Calculations with UPET, using PET-OMat-S, are employed to determine the biaxial strain in the (110) plane at which the strain normal to the plane of Hf4Co7Ge6 (Im-3m) equals 1.72 % to within 0.20 %. Calculations are, however, available only at -2.4, -1.2, +1.2 and +2.4 %, so the answer must be drawn from these settings alone.

At -1.2 %, the calculation yields 0.82 %. It is known that a crystal that is stretched in a plane usually gets thinner across it. As the result obtained so far is too low, the search moves accordingly to -2.4 %, where the value is 1.77 %. With the target met to within the tolerance, nothing further is required. By interpolation, the setting that gives precisely 1.72 % is about -2.34 %.